We have 8 crystals of two elements, and we want the one whose minimum direct gap comes to 5.2 eV, give or take 0.2 eV. Each candidate gets its own LDA calculation in VASP. One thing to keep in mind is that the structures were relaxed with rev-vdW-DF2 before these calculations were done.

To guide the choice we have the mean atomic mass for all candidates, as listed here.

| candidate | structure | mean atomic mass (u) |
|---|---|---|
| MoSe2 | P6_3/mmc | 85 |
| SnSe | Pnma | 99 |
| WS2 | R3m | 83 |
| CaCl2 | R-3m | 37 |
| MoTe2 | P6_3/mmc | 117 |
| PF3 | P6_3 | 22 |
| AsS | C2/c | 53 |
| PbBr2 | Pnma | 122 |

Among crystals of two elements, earlier results show that a higher mean atomic mass mostly comes with a smaller minimum direct gap. This guides which candidate we try next.

The first candidate is MoSe2, which gives 1.4 eV.

This is below the target. The next crystal is PF3, whose mean atomic mass of 22 u is lower. It gives 5.8 eV.

From the last two results, a straight line says we need a mean atomic mass of roughly 31 u. Among the remaining crystals, CaCl2 is nearest with 37 u. Its result is 5.1 eV.

That matches the target of 5.2 eV, and we can stop after three runs.